From 9 crystals that contain carbon, find one with a minimum direct gap of 1.3 eV, to within 0.1 eV. Candidates are calculated singly with r2SCAN in GPAW. All structures come from an earlier relaxation with PBE, a different method. Each candidate's mean atomic mass is listed here:

| candidate | mean atomic mass (u) |
|---|---|
| LiBC (P6_3/mmc) | 9.92 |
| SnCO4 (C2) | 32.45 |
| VInC2 (R3m) | 47.45 |
| Rb2PtC2 (P-3m1) | 78.01 |
| VGaC2 (R3m) | 36.17 |
| SiC (R-3m) | 20.05 |
| Rb2PdC2 (P-3m1) | 60.28 |
| VAlC2 (R3m) | 25.49 |
| VTlC2 (R3m) | 69.84 |

To choose the next candidate, use the trend seen earlier for crystals that contain carbon: those with a higher mean atomic mass mostly have a smaller minimum direct gap.

Starting with LiBC, the result is 1.6 eV. Too high. Next is SiC, chosen for its higher mean atomic mass of 20.05 u, and it gives 2.1 eV. The rule of thumb fails for SiC, whose result moved away from the target. Since mean atomic mass does not settle it alone, the search goes on. To bring the value down, VInC2 is taken next, since its mean atomic mass is higher (47.45 u). The result is 1.3 eV. The search therefore ends here, after three runs, with the crystal that reaches 1.3 eV.